# Target minimum direct gap within crystals that contain indium

The target is a minimum direct gap of 2.51 eV, within 0.04 eV. The candidates are 12 crystals that contain indium. One candidate at a time is calculated with LAK in VASP 6.6.1. Relaxation of the structures was done separately, with PBE+D3(BJ). The following table lists each candidate with its mean atomic mass.

```
candidate	structure	mean atomic mass (u)
In4TeSeS2	P3m1	91
Ga3InSe4	P3m1	80
In2Sb2Te3S3	Cm	95
InBiTeSe2	R3m	122
InTe	R3m	121
In2SeS	P-3m1	85
GaIn3TeSe3	Cm	97
InAgCl4	C2/m	61
InSe	R3m	97
InSe	P6_3/mmc	97
InSe	C2/m	97
InS	R3m	73
```

The choice of candidate follows a rule for crystals that contain indium. In earlier results, a higher mean atomic mass mostly came with a smaller minimum direct gap.

1. First, InTe is calculated. It gives 0.85 eV.
2. The target is higher. Hence InS is tried, whose mean atomic mass is lower at 73 u. Its value is 1.50 eV.
3. This is below the target. The next candidate should have a lower mean atomic mass. The choice is InAgCl4 (61 u), which gives 2.51 eV.

This crystal is the one that was looked for.